At which biaxial strain in the (11-20) plane does the mean nearest-neighbour distance of Sc3Al2N5 (R-3m) come to 2.1641 Å, within 0.0003 Å? Calculations with SevenNet-0 in SevenNet answer the question. A run is possible at -1, 0, +1 and +2 %, and at no setting in between or beyond.

At 0 %, the first calculation yields 2.1628 Å. Because the value is too low and stretching a crystal usually moves its atoms apart, the search chooses +1 % next. That run returns 2.1634 Å. A linear estimate from the last two runs puts the target near +2.2 %. We run at +2 %, the closest setting available, and obtain 2.1641 Å. This lies within the tolerance, so the search stops.